# Screening films with (11-20) faces by surface energy

Here the question is which of 9 films with (11-20) faces reaches a surface energy of 2.3 J/m², within 0.1 J/m². We answer it by calculating one candidate after another with PET-MAD-S 1.6 in UPET. The table below collects the mean nearest-neighbour distance of every candidate, taken from earlier calculations.

| candidate | crystal structure | film | mean nearest-neighbour distance (Å) |
|---|---|---|---|
| Al2Ga3SbAs4(11-20) | R3m | 6.1 Å | 2.462 |
| Sn2PbSe3(11-20) | P-3m1 | 8.5 Å | 2.779 |
| SiC2(11-20) | P3m1 | 7.3 Å | 1.658 |
| AlGaInSb3(11-20) | P3m1 | 4.4 Å | 2.650 |
| Sb(11-20) | R-3m | 6.6 Å | 2.797 |
| Na2Li2TeSe(11-20) | R3m | 9.4 Å | 2.700 |
| Al2O3(11-20) | R3m | 7.5 Å | 1.789 |
| AlInAsP(11-20) | R3m | 6.2 Å | 2.427 |
| Si3GeSnC3(11-20) | P3m1 | 6.7 Å | 1.927 |

Among films with (11-20) faces, a larger mean nearest-neighbour distance mostly goes with a lower surface energy, as earlier results show. The search uses this to pick candidates.

1. For the first candidate, Al2O3(11-20), the calculation gives 1.7 J/m².
2. Too low, so we pick a crystal with a smaller mean nearest-neighbour distance. The choice is SiC2(11-20), at 1.658 Å, which gives 2.3 J/m².

The search therefore ends with this crystal, after two runs.